### Search for a target surface energy among films that contain tungsten

To find which of 10 films that contain tungsten had a surface energy of 3.00 J/m² (tolerance 0.05 J/m²), I calculated the surface energy candidate by candidate using LAMMPS 22 Jul 2025 with EAM. I started from the mean nearest-neighbour distance values that earlier calculations had produced for the candidates:

```
candidate     crystal structure    film  mean nearest-neighbour distance (Å)
TaWMo(010)                 Fmm2   6.8 Å                                 2.74
AgW3(010)                  Immm   6.6 Å                                 2.74
AuW(110)              CsCl type   4.5 Å                                 2.76
TiW4(100)                  C2/m   6.5 Å                                 2.71
W6Mo(11-20)                 R-3  11.9 Å                                 2.70
TaW2(10-10)           CdI2 type   3.9 Å                                 2.66
TiW(100)                   Cmmm   7.9 Å                                 2.76
TaW(100)                   P2/m   9.4 Å                                 2.69
W2Mo3(100)                 C2/m  12.9 Å                                 2.70
Ta2W3Mo(010)               Cmm2   6.8 Å                                 2.74
```

In earlier results for films that contain tungsten, the surface energy was mostly lower when the mean nearest-neighbour distance was larger, which I used to pick the next candidate.

The first candidate was TaWMo(010), and its surface energy came out as 2.25 J/m². That was too low, so I took a crystal with a smaller mean nearest-neighbour distance next: W6Mo(11-20), with a mean nearest-neighbour distance of 2.70 Å. It gave 3.00 J/m². With this crystal inside the tolerance, the search was complete after two runs.